Our goal is a crystal with a density of states near the Fermi level of 0.215 states/eV per atom, within 0.020 states/eV per atom, chosen from 12 crystals of four elements. The calculations use GFN1-xTB in tblite 0.8.0, and we run them for one candidate at a time.

Before we begin, it helps to look at the mean nearest-neighbour distance of each candidate. The values come from earlier calculations and are shown below.

| candidate | mean nearest-neighbour distance (Å) |
|---|---|
| AlB4AsN4 (Cm) | 1.529 |
| AlB4PN4 (R3m) | 1.635 |
| Si4Ge2PbC3 (R3m) | 2.105 |
| Si3GeSnC3 (Pmm2) | 2.023 |
| Si3Ge2PbC2 (Cm) | 2.090 |
| AlB3PN3 (P3m1) | 1.702 |
| Si3Ge2PbC2 (Cmm2) | 2.142 |
| Si3Ge3PbC (P3m1) | 2.285 |
| B4AsPN2 (P1) | 1.637 |
| TaSi4Ge3C2 (R3m) | 2.159 |
| Nb2Mo2Se5S (Pm) | 2.570 |
| NbSi3Ge2C2 (Cm) | 2.101 |

Among crystals of four elements, a larger mean nearest-neighbour distance mostly goes together with a higher density of states near the Fermi level, as earlier results show. This gives us a useful hint for choosing the next candidate.

To begin, we calculate AlB4AsN4 and obtain a density of states near the Fermi level of 0.133 states/eV per atom.

Too low, so next comes B4AsPN2 with a larger mean nearest-neighbour distance of 1.637 Å, giving 0.212 states/eV per atom.

This falls within the tolerance, so the search is complete after two runs, and this crystal is our answer.